Calculations with TASK, performed with GPAW, are used to establish at which pressure the minimum direct gap of LiScAg2Cl6 (Fm-3m) comes to 3.821 eV within 0.006 eV. The geometries had been obtained in advance by relaxation with r2SCAN. The settings open to calculation are restricted to 0, 1.5, 3, 4.5 and 6 GPa.

The starting point is 0 GPa, for which 3.849 eV is found. A value that is too high was obtained in the first run, which used the end point of the range of settings. The remaining settings all lie on one side of it, and 1.5 GPa is taken next. It gives 3.820 eV. This is within the tolerance, and the search ends. Interpolated between the runs, the setting for exactly 3.821 eV is about 1.45 GPa.